Adjustment of biaxial strain in the (001) plane to reach the required band gap of Ge2Se3S (C2)

Objective: find the biaxial strain in the (001) plane at which the band gap of Ge2Se3S (C2) reaches 1.392 eV, within 0.007 eV. Method: PBEsol calculations in VASP. Calculations can be carried out for -2.4, -1.2, 0, +1.2 and +2.4 % only, and at no other setting.

The first run, at 0 %, gives 1.444 eV. This is above the target. One run does not show which direction to go, so a second run is made at -2.4 %. It gives 1.391 eV. This satisfies the tolerance, so no further runs are needed. Total: two runs.